Aim: find the thickness of a film with (10-10) faces at which Zr (hcp) has a density of states near the Fermi level of 1.272 states/eV per atom, within 0.020 states/eV per atom. Calculations with PBEsol in GPAW 26.7.0. The calculations can be done at 8.3, 11, 13.8 and 16.5 Å and at no other settings.

First run at 8.3 Å: 1.678 states/eV per atom. The starting setting was the end of the available range, and its value was too high. The search can move in one direction only. Next: 11 Å, giving 1.365 states/eV per atom. The step was in the right direction but fell short. At 13.8 Å the result is 1.274 states/eV per atom. The target was 1.272 states/eV per atom, and this result is within tolerance. Done.